I search for the biaxial strain in the (001) plane that brings the volume per atom of TaMnAlRu (F-43m) to 14.026 Å³ ± 0.010 Å³, calculating with PBE in SIESTA. Runs are available at -1.5, -1, -0.5 and 0 % and at no other settings.

The first run, at 0 %, gives 14.225 Å³. The value so far is too high. Since stretching a crystal usually gives it more volume, I moved to −1 %, which gives 14.091 Å³.

Drawing a straight line through the last two results puts the target near −1.49 %. At −1.5 %, the nearest setting, I obtain 14.020 Å³. The value is close enough to 14.026 Å³, so I end the search after three runs.